Question: at which pressure does the volume per atom of HfO2 (P2_1/c) reach 11.38 Å³, within 0.02 Å³? Calculations with PBEsol in the unnamed plane-wave code answer it. Only the following settings are available: 0, 0.9, 2.1, 4.5, 9, 15, 22.5 and 30 GPa.

First run: 0 GPa, giving 11.43 Å³. Because pressure lowers the volume per atom and the current value is too high, the next setting to try is 9 GPa. This yields 10.83 Å³. A straight line through the last two runs reaches the target at about 0.75 GPa. The nearest available setting is 0.9 GPa. It gives 11.37 Å³. The result is close enough to the target 11.38 Å³. No further run is needed.

The runs described so far are listed below in order.

```
pressure (GPa)  volume per atom (Å³)
0                              11.43
9                              10.83
0.9                            11.37
```